**Matching a wanted formation energy across crystals of space group Cm**

Among 13 crystals of space group Cm, one with a formation energy of -0.690 eV/atom within 0.070 eV/atom is sought. PBE calculations in VASP, one candidate at a time.

Below are the mean nearest-neighbour distances of all candidates, as calculated earlier.

| candidate | mean nearest-neighbour distance (Å) |
|---|---|
| YSc2Al3N6 | 2.025 |
| CsAgH4SO5 | 1.475 |
| Al4Ga3InAs2P6 | 2.405 |
| Cd2Pb8Te5S5 | 2.871 |
| IrRuW2O10 | 1.897 |
| Si7Ge2Sn3C2 | 2.192 |
| MgCuO2 | 1.971 |
| Ga3AlN4 | 1.936 |
| AlGa4Sb2As3 | 2.526 |
| ZnGa2Cd2GeO8 | 1.982 |
| AlGa2N3 | 1.929 |
| ZnCdSeS | 2.446 |
| Si7GeSn2C2 | 2.145 |

The search is guided by earlier results for crystals of space group Cm: where the mean nearest-neighbour distance is larger, the formation energy is mostly higher as well. First candidate: IrRuW2O10, -1.493 eV/atom. Since the target is undershot, the next candidate is Al4Ga3InAs2P6, whose mean nearest-neighbour distance is larger at 2.405 Å, and it returns -0.457 eV/atom. Linear estimate for mean nearest-neighbour distance: about 2.291 Å. Next Si7Ge2Sn3C2, the nearest remaining at 2.192 Å: 0.318 eV/atom. For Si7Ge2Sn3C2 the value went the wrong way, so mean nearest-neighbour distance is not the only factor. Continuing. As the result lies above the target, the search continues with AlGa2N3, where the mean nearest-neighbour distance is smaller at 1.929 Å, and obtains -0.775 eV/atom. A straight line through the last two results gives a mean nearest-neighbour distance of about 1.949 Å. The nearest candidate left, Ga3AlN4 with 1.936 Å, gives -0.698 eV/atom. Match found after five runs: this crystal meets -0.690 eV/atom within tolerance.